The aim is to find, among 16 crystals that contain titanium, a crystal with a formation energy of −0.6007 eV/atom, to within 0.1000 eV/atom. Each candidate is calculated in turn with vdW-DF-cx in SIESTA.

Earlier calculations give the mean nearest-neighbour distance of each candidate:

```
candidate,structure,mean nearest-neighbour distance (Å)
TiPd4Te6Se4,P3m1,2.655
Li2TiO3,C2/c,1.995
Hf3TiSe8,C2/m,2.587
TiIrBr6,C2/c,2.507
TiWSi4,Amm2,2.572
ZrTiGe2,P-6m2,2.645
Zr2TiTaSi4,Pm,2.543
TiCu,WC type,2.655
TiTa2Nb2N5,R-3m,2.175
TiIn3O6,R3,2.061
Hf4TiSnS12,P-1,2.506
Sr2TiRuO6,P4/mmm,2.102
TiSnF8,Cmmm,1.893
ZrTiSn2Te8,P2/m,2.868
ZrTiN,Pmn2_1,2.137
TiCl4,P2/c,2.256
```

Guide for the choice: in earlier results for crystals that contain titanium, crystals with a larger mean nearest-neighbour distance have mostly had a higher formation energy.

First, TiCu: 0.1040 eV/atom. That is too high, so I turn to a crystal with a smaller mean nearest-neighbour distance: Hf4TiSnS12, at 2.506 Å. It gives −1.6118 eV/atom. Drawing a straight line through the last two points, I expect the target at a mean nearest-neighbour distance of roughly 2.594 Å. I pick Hf3TiSe8 (2.587 Å) and get −1.2019 eV/atom. That is too low, so I turn to a crystal with a larger mean nearest-neighbour distance: ZrTiGe2, at 2.645 Å. It gives −0.6435 eV/atom. It matches the target of −0.6007 eV/atom, and I stop after four runs.